We seek, among 10 crystals of space group P3m1, a crystal with a band gap of 2.4 eV. A deviation of 0.1 eV is accepted. Each candidate is calculated separately with PBE0, using VASP 6.6.1. A prior relaxation with PBE provided the crystal structures.

For every candidate, the mean atomic mass is already known. The table lists it.

| candidate | mean atomic mass (u) |
|---|---|
| Mg2SeS | 39.9 |
| MgSnN2 | 42.8 |
| GaInAsP | 72.6 |
| YAl2InN4 | 39.2 |
| AlBBiAs | 80.4 |
| NaLiSeS | 35.2 |
| ScInN2 | 46.9 |
| MnCd4S5 | 66.5 |
| AlIn2N3 | 49.8 |
| GaInSb2 | 107.0 |

Earlier results for crystals of space group P3m1 show a pattern. Those with a higher mean atomic mass mostly have a smaller band gap. This guides the choice of candidates.

First, GaInAsP is calculated. Its band gap is 1.0 eV. The result lies below the target. We therefore turn to a crystal with a lower mean atomic mass: MgSnN2, at 42.8 u. Its value is 1.3 eV. Too low. We move to a lower mean atomic mass and select NaLiSeS, with 35.2 u. There the value is 2.4 eV. The result matches the target of 2.4 eV. This crystal is the one sought.